For Bi2S3 (single layer), find the biaxial strain in its plane at which the minimum direct gap comes to 2.619 eV within 0.009 eV. Each run is a calculation with GLLB-SC in GPAW 26.7.0. All structures come from an earlier relaxation with r2SCAN, a different method. The setting must be one of -2, -1, 0, +1 and +2 %, as no other runs are possible.

Run one is made at 0 % and gives 2.532 eV. That is too low, and one run alone does not show which way to go, so a second run is made at -1 %. It gives 2.579 eV. Drawing a straight line through the last two results puts the target at about -1.9 %, so -2 % is run next and gives 2.616 eV. Here the result meets the target of 2.619 eV within the tolerance, and the search is finished.